Which of 9 point defects in crystals that contain cobalt has a substitution energy of 0.90 eV, within 0.04 eV? To answer this, the substitution energy was calculated for one candidate at a time with PBEsol in VASP.

Each candidate's change in volume per atom has been obtained in earlier calculations. The values are summarised in the following table.

| candidate | crystal structure | defect | change in volume (%) |
|---|---|---|---|
| CoNi3Si2 | Pmc2_1 | Ge-doped, cell of 24 atoms | 1.0 |
| Al3CoCuIr | P4mm | Cd-doped, cell of 24 atoms | 2.2 |
| Ti2MnCo | Heusler | V-doped, cell of 32 atoms | -0.5 |
| VCoSb | half-Heusler | Ta-doped, cell of 24 atoms | 1.3 |
| NbCoSn | I-4m2 | Fe-doped, −1.5% biaxial strain in the (001) plane, cell of 24 atoms | 0.2 |
| CoNiSi | half-Heusler | Ge-doped, cell of 24 atoms | 0.8 |
| Co | Fd-3m | Ag-doped, cell of 24 atoms | 2.0 |
| Fe9Co7 | Pm-3m | Mn-doped, cell of 32 atoms | 0.2 |
| TiAlCo4 | F-43m | Pb-doped, cell of 24 atoms | 3.0 |

Earlier results for point defects in crystals that contain cobalt show that those with a larger change in volume per atom mostly have a higher substitution energy. This trend guided the choice of candidates. Calculation starts with Cd-doped Al3CoCuIr, which gives 1.55 eV. As the value is above the target, Ge-doped CoNi3Si2 is chosen next for its smaller change in volume per atom of 1.0 %, and it gives 0.92 eV. Because this result lies within the tolerance, this crystal is the one sought, identified after two runs.